Our target is a volume per atom of 22.01 Å³ for Si11Sn (P-4m2), within 0.04 Å³. We vary the biaxial strain in the (001) plane and calculate each setting with PET-OMat-S in UPET. At present the workflow accepts just the settings 0, +1, +2 and +3 %.

We begin with a run at 0 %, which gives 21.49 Å³. The last run leaves the value too low. It is known that stretching a crystal usually gives it more volume. Accordingly, the next run takes +2 %, giving 21.99 Å³. The result matches 22.01 Å³ within the tolerance, and the search stops after two runs.